Among 13 crystals that contain carbon, the one with a shear modulus of 153 GPa, within 5 GPa, is sought. The shear modulus is calculated with PET-MAD-S 1.6 in UPET for one candidate at a time. Earlier calculations provide the formation energy for each candidate. These values are collected below.

```
candidate          formation energy (eV/atom)
Ta2Nb2CN3 (Cmmm)                        -1.07
Hf4TiC5 (C2/m)                          -1.09
Nb2Si2CN (P4mm)                         -0.28
NbMoSi3C5 (Cm)                           0.13
HfTi2CN2 (C2/c)                         -1.71
GeSn4C (Imm2)                            0.51
ZrMoCS (P3m1)                           -0.92
La2CF (R-3m)                            -1.73
Si3SnC4 (Pmm2)                           0.01
SiSn3C (R3m)                             0.59
Ti4AlBiC2 (P-6m2)                       -0.71
TiNbCN (C2/m)                           -1.27
HfRuWC (P-6m2)                          -0.30
```

For crystals that contain carbon, it is known from earlier results that a higher formation energy is mostly accompanied by a lower shear modulus. This trend is used to select the next candidate.

For GeSn4C, the first candidate, the calculated shear modulus is 24 GPa. The last result falls short of the target. A candidate with a lower formation energy is therefore calculated: TiNbCN (-1.27 eV/atom), which yields 152 GPa. This is within the tolerance around the target of 153 GPa, so this crystal is the one sought. The search is ended after two runs.